AsCl3 (R-3): the pressure that gives a chosen minimum direct gap

This section asks which pressure gives AsCl3 (R-3) a minimum direct gap of 6.58 eV, within 0.20 eV, and answers it with evGW0@r2SCAN calculations in VASP 6.6.1. Before these calculations, the structures were relaxed with HSE06+D3. Calculations can be done at 0, 1.5, 3 and 6 GPa and at no other setting.

The first run, at 1.5 GPa, gives 6.28 eV. This is too low, and one run does not show which way to go, so a second run is made at 6 GPa. It gives 5.38 eV. By a linear estimate from the last two runs, the target lies at about 0.0 GPa. The next run is at 0 GPa, the nearest available setting, and gives 7.09 eV. The results for the adjacent settings 0 GPa and 1.5 GPa enclose 6.58 eV, yet each lies outside the tolerance. The closest result belongs to 1.5 GPa and amounts to 6.28 eV. Joining the two results by a straight line gives an estimate of about 0.9 GPa for the target.